Among 13 crystals that contain tin, we look for one whose maximum zone-centre phonon frequency without LO shift is 84 cm⁻¹, to within 20 cm⁻¹. Each candidate is calculated separately with MACE-MPA-0, using MACE 0.3.16. Below, the candidates are listed with their mean atomic mass, which we know beforehand.

| candidate | structure | mean atomic mass (u) |
|---|---|---|
| HfSnO4 | I4_1md | 60.20 |
| HgSn2 | fluorite | 146.00 |
| Sn4C3O | R-3m | 65.86 |
| Ni4Ag2Au3Sn3 | P-3m1 | 116.46 |
| BaSnSeO2 | P4/mmm | 73.40 |
| TiZn2SnO6 | C2/m | 39.33 |
| AlCuSn2O6 | R3 | 42.39 |
| Nb2SnPb3O9 | P4/mmm | 71.34 |
| ZrHf2SnO8 | C2/m | 57.91 |
| Zr6AlSnC2 | Fm-3m | 71.71 |
| AgAuSn8 | C222 | 125.45 |
| HfNbSnPbO6 | F-43m | 69.33 |
| Ni2CuSn | P3m1 | 74.91 |

Earlier results for crystals that contain tin show that those with a higher mean atomic mass mostly have a lower maximum zone-centre phonon frequency without LO shift. We use this to guide the choice of candidates.

We begin with Zr6AlSnC2, which gives 410 cm⁻¹.

This is too high, so we turn to a crystal with a higher mean atomic mass: Ni4Ag2Au3Sn3, whose mean atomic mass is 116.46 u. It gives 177 cm⁻¹.

The last two results give a linear estimate. The target should lie at a mean atomic mass of about 134.32 u. Among those left, AgAuSn8 is closest at 125.45 u. It yields 127 cm⁻¹.

That lies above the target, so we look for a higher mean atomic mass. The choice is HgSn2, whose mean atomic mass is 146.00 u, and the result is 83 cm⁻¹.

This crystal is the one we were looking for, so the search ends here.